The aim is to find the strain along [001] under uniaxial stress at which YRu2P2 (I4/mmm) has a volume per atom of 15.59 Å³, to within 0.02 Å³. Calculations use PET-OMat-S in UPET 0.3.1. The available runs cover -2, -1, 0, +1 and +2 % and no other settings.

Starting from 0 %, the calculation returns 15.70 Å³. The value so far is too high. Since stretching a crystal usually gives it more volume, the next run moves to −1 %. It gives 15.60 Å³. The result is close enough to 15.59 Å³, and no further runs are needed.